## Screening of crystals that contain sulfur by minimum optical phonon frequency

Among 8 crystals that contain sulfur, a crystal with a minimum optical phonon frequency of 33.87 cm⁻¹, to within 0.40 cm⁻¹, was sought. Candidates were calculated one after another with r2SCAN+rVV10, using the unnamed code. Previously calculated values of the mean nearest-neighbour distance for the candidates were as follows.

| candidate | structure | mean nearest-neighbour distance (Å) |
|---|---|---|
| ZrS2 | P6_3mc | 2.57 |
| MoS2 | P6_3mc | 2.42 |
| PH5C4SO4 | P-1 | 1.26 |
| SnS2 | P6_3mc | 2.57 |
| PtS2 | P6_3mc | 2.39 |
| AsH5C4SO4 | P-1 | 1.27 |
| WS2 | P6_3mc | 2.42 |
| VS2 | P6_3mc | 2.36 |

The choice of candidates was guided by earlier results for crystals that contain sulfur, in which the minimum optical phonon frequency was mostly lower where the mean nearest-neighbour distance was larger.

1. SnS2 was calculated first, and its minimum optical phonon frequency was found to be 26.59 cm⁻¹.
2. To raise the result, a candidate with a smaller mean nearest-neighbour distance was selected, namely VS2 (2.36 Å). It gave 33.92 cm⁻¹.

The crystal was therefore the one sought, and the search concluded.